## Adjusting the pressure until CuBr (zinc blende) has the wanted transverse speed of sound

The task is to find the pressure at which CuBr (zinc blende) has a transverse speed of sound of 1.45 km/s, within 0.01 km/s. I use PBEsol calculations in VASP 6.6.1 for it. The available runs cover 0, 0.5, 1, 1.5 and 2 GPa, with nothing in between.

Starting at 0 GPa, I get a value of 1.51 km/s. The first run was made at an extreme of the available settings, and the value obtained was too high. Only the settings on one side therefore remain, and 1 GPa is taken next. It gives 1.48 km/s. Drawing a straight line through the last two results, I expect the target near 2.00 GPa. I run the nearest available setting, 2 GPa, and get 1.42 km/s. A straight line through the last two results points to about 1.50 GPa. I run 1.5 GPa, the closest setting available, and it gives 1.45 km/s. That result is close enough to 1.45 km/s, and the search ends after four runs.